## In-plane stress of AlB2N3 (I-4m2) as a function of biaxial strain in the (001) plane

Search over biaxial strain in the (001) plane for AlB2N3 (I-4m2). Target in-plane stress: 8.66 GPa ± 1.00 GPa. Method PBEsol, program Quantum ESPRESSO. The available settings are -1.6, -0.8, +0.8 and +1.6 %, and no others can be run.

The first calculation, at +0.8 %, returns 4.75 GPa. As more stretching needs more tensile stress, a value that is too low calls for a step toward +1.6 %. That run gives 9.20 GPa. That meets the target of 8.66 GPa within tolerance. Search closed after two runs. For exactly 8.66 GPa, interpolation gives about +1.503 %.